It was to be determined at which thickness of a hydrogen-capped film with (11-20) faces the band gap of Ge3Sn (R3m) comes to 0.93 eV within 0.03 eV. Calculations were performed with GPAW at the PBE level. No runs can be carried out except at 6.4, 8.5, 10.6 and 12.7 Å.

The starting point was 12.7 Å, for which 0.24 eV was found.

A value below the target was obtained in the first run, which used a setting at one end of the range. The search is therefore continued on the one remaining side, with 10.6 Å. The result is 0.42 eV.

Although the change was in the right direction, it was insufficient. A run at 6.4 Å, further on, yielded 0.93 eV.

This lies within the tolerance, and the search is ended.